## Finding the biaxial strain in the (0001) plane that gives Nb5N6 (P6_3/mcm) a chosen mean nearest-neighbour distance

At what biaxial strain in the (0001) plane does the mean nearest-neighbour distance of Nb5N6 (P6_3/mcm) reach 2.1156 Å, to within 0.0020 Å? We answer this with calculations using PBEsol in Quantum ESPRESSO. Calculations can only be run at the following settings: -3, -1.5, 0, +1.5 and +3 %.

The first calculation is made at 0 % and gives 2.1383 Å. Our value is too high. It is known that stretching a crystal usually moves its atoms apart, so the search continues with -3 %. This gives 2.1168 Å. This is within the tolerance, so the search stops here.